Point defects in crystals that contain carbon: search for a crystal with the required substitution energy

Which of 9 point defects in crystals that contain carbon has a substitution energy of -1.02 eV, within 0.10 eV? Candidates were calculated one at a time using PBEsol in the unnamed plane-wave code.

Earlier calculations had given the following values of change in volume per atom for the candidates.

| candidate | crystal structure | defect | change in volume (%) |
|---|---|---|---|
| Si3GeC | Cm | O-doped, cell of 30 atoms | -0.079 |
| Nb2GaC | P6_3/mmc | Si-doped, cell of 32 atoms | -0.511 |
| Nb4WCN4 | P3m1 | P-doped, cell of 40 atoms | 2.074 |
| Mo6C5 | C2/m | P-doped, cell of 33 atoms | 3.555 |
| Cr23C6 | Fm-3m | Si-doped, cell of 29 atoms | 3.793 |
| Y2CO | R-3m | F-doped, cell of 28 atoms | 0.666 |
| CuCSN | R3m | Br-doped, cell of 32 atoms | 4.054 |
| HfNbCN | R3m | Zr-doped, cell of 28 atoms | 0.987 |
| Si2Ge2SnC | P3m1 | As-doped, −2% biaxial strain in the (0001) plane, cell of 24 atoms | 0.194 |

For point defects in crystals that contain carbon, earlier results indicated that the substitution energy was mostly higher where the change in volume per atom was larger. The search made use of this. P-doped Nb4WCN4 was calculated first. Its substitution energy came out at 0.73 eV. With the result too high, the search moved to a smaller change in volume per atom: O-doped Si3GeC (-0.079 %), which gave -2.92 eV. A straight-line estimate through the two latest results pointed to a change in volume per atom near 1.042 %. Among the candidates left, Zr-doped HfNbCN (0.987 %) was closest. Its result was -1.03 eV. The requirement was met, and no further crystals were examined.